### Screening crystals that contain phosphorus for a target effective electron mass

Target: an effective electron mass of 0.542 mₑ, within 0.020 mₑ, among 10 crystals that contain phosphorus. Calculations run one candidate at a time, with PBE in VASP.

From earlier calculations, band gap for each candidate is as follows.

| candidate | band gap (eV) |
|---|---|
| Ga5In2P7 (R3m) | 0.8 |
| AlGaSbP (I2_12_12_1) | 0.4 |
| Al4As3PO16 (I-4) | 4.3 |
| Ca2PI (R-3m) | 1.7 |
| Al5GaSb4AsP (Pm) | 0.5 |
| K4CdP2 (R-3m) | 0.8 |
| Ga4AsP3 (P-43m) | 1.2 |
| Ga6P5N (C222) | 0.8 |
| AlGaPN (Pmc2_1) | 0.7 |
| Mg2Ge2As3P (C2) | 0.8 |

Earlier results for crystals that contain phosphorus show that those with a larger band gap mostly have a larger effective electron mass. This guides the choice.

The first candidate is Ga6P5N. Its effective electron mass comes out as 0.098 mₑ.

That is below the target, so the next candidate should have a larger band gap: Ca2PI, whose band gap is 1.7 eV. It gives 0.486 mₑ.

To raise the result, the next crystal has a larger band gap: Al4As3PO16, at 4.3 eV. Its calculation gives 0.660 mₑ.

Search closed without a match. The results so far and the search rule put the wanted band gap between 1.7 eV and 4.3 eV, but no untried candidate falls in that range. Closest: Ca2PI, at 0.486 mₑ.